At which share of Te replaced by Se does the mean nearest-neighbour distance of Ag2As2Te3S3 (Cm) come to 2.3674 Å, within 0.0040 Å? Calculations with LDA in the unnamed code are used to answer this. Runs are possible at 0, 33.3, 66.7 and 100 % only, so the answer has to be one of these settings.

A first run is made at 100 % and gives 2.3241 Å. With the first setting already at the limit of the range and its result too low, every remaining candidate lies on one side. Next in line is 66.7 %, with a result of 2.3582 Å. Since the value moved toward the target without reaching it, the setting is pushed on to 33.3 %. The result is 2.3682 Å. That result lies close enough to 2.3674 Å, so no further run is needed.